We search for the biaxial strain in the (001) plane that brings the minimum direct gap of Na12CuAgAu2O8 (Amm2) to 1.564 eV, allowing 0.006 eV, using PBE in VASP 6.6.1. Runs are possible only at -3, -2, -1 and 0 %, so the answer is limited to these settings.

Starting from 0 %, the calculation returns 1.452 eV. Run one was made at the edge of the available settings. Its value was too low, which leaves settings on one side only. Setting −2 % comes next and gives 1.528 eV. The straight line through the last two results meets the target at roughly −2.9 %. Running at the nearest setting, −3 %, gives 1.564 eV. That meets the target of 1.564 eV within the tolerance. The search ends after three runs.

The table below lists all runs described above, in the order in which they were made.

| strain (%) | minimum direct gap (eV) |
|---|---|
| 0 | 1.452 |
| −2 | 1.528 |
| −3 | 1.564 |